The task is to identify, among 10 crystals that contain tin, a crystal whose effective electron mass equals 0.253 mₑ within 0.009 mₑ. Calculations are performed with TASK in GPAW 26.7.0 for one candidate at a time. The structures used here were not relaxed in the present calculations but had previously been relaxed with PBEsol.

The table below gives, for each candidate, the minimum direct gap obtained in earlier calculations.

| candidate | minimum direct gap (eV) |
|---|---|
| Zr2HfSnO8 (I-42m) | 5.3 |
| BaSn2PbO6 (Imm2) | 3.0 |
| MgZnSn2O6 (R3) | 3.7 |
| SnSiO4 (Cmmm) | 3.9 |
| HfSi2SnO8 (Pmmm) | 3.5 |
| ZnCdSn2O6 (R3) | 2.9 |
| Si5Sn (P3m1) | 1.1 |
| SiGeSnN4 (I2_12_12_1) | 2.8 |
| Si4GeSn (I-4m2) | 0.7 |
| ZrHfSn2O6 (R3m) | 4.1 |

The choice of candidate follows a trend seen in earlier results for crystals that contain tin: where the minimum direct gap is larger, the effective electron mass is mostly larger as well. The first candidate is Zr2HfSnO8, for which the effective electron mass comes out as 0.931 mₑ. The result is above the target, so we continue with Si4GeSn, a candidate with a smaller minimum direct gap (0.7 eV), and obtain 0.248 mₑ. That agrees with the target of 0.253 mₑ closely enough, so this is the crystal in question, and the search stops.